# Tuning the minimum direct gap of CuSbSO (R3m) by pressure

We searched for the pressure that brought the minimum direct gap of CuSbSO (R3m) to 1.543 eV, to within 0.010 eV, using PBE calculations in VASP. Only a fixed set of settings was available for the simulations: 0, 2, 4 and 8 GPa.

Starting at 8 GPa, the calculation returned 1.612 eV.
An extreme setting opened the search and produced a value above the target. The next step therefore went the only way left, to 2 GPa, where the result was 1.477 eV.
A straight line through the last two runs reached the target at about 4.9 GPa. The nearest available setting was 4 GPa, which gave 1.539 eV.
That was close enough to 1.543 eV, and the search ended after three runs.